What share of In replaced by Sc puts the volume per atom of In2Si2O7 (C2/m) at 12.159 Å³? Within 0.030 Å³ is good enough. We try settings one by one with SevenNet-l3i5 in SevenNet. Runs are possible at 0, 25, 50, 75 and 100 %. That's the full list.

Start with 100 %. It comes out at 11.828 Å³. Too low at the extreme setting. So we can drop that end and look only the other way. 75 % is next. The result is 11.983 Å³.

Draw a straight line through the last two runs. It hits the target at about 47 %. The nearest setting we can use is 50 %. There we get 12.141 Å³. That is inside the tolerance. We end the search after three runs.